# Matching the minimum direct gap of AlAgO2 (Pna2_1) to a target by changing the biaxial strain in the (010) plane

Calculations with HSE06@PBE in GPAW 26.7.0 are used to find at which biaxial strain in the (010) plane the minimum direct gap of AlAgO2 (Pna2_1) comes to 2.657 eV, within 0.009 eV. Relaxation of the structures was done earlier with PBEsol, not with the method used here. Calculations can be done at -2.4, -1.2, 0, +1.2 and +2.4 % only.

At +2.4 %, the first run gives 2.491 eV. The starting setting was at the edge of the range, and its value is too low. So the search can only move one way. Next is +1.2 %, with a result of 2.542 eV. Drawing a straight line through the last two results gives about −1.5 %. At −1.2 %, the nearest setting, the result is 2.652 eV. This value is within the tolerance of the target. The search took three runs in total.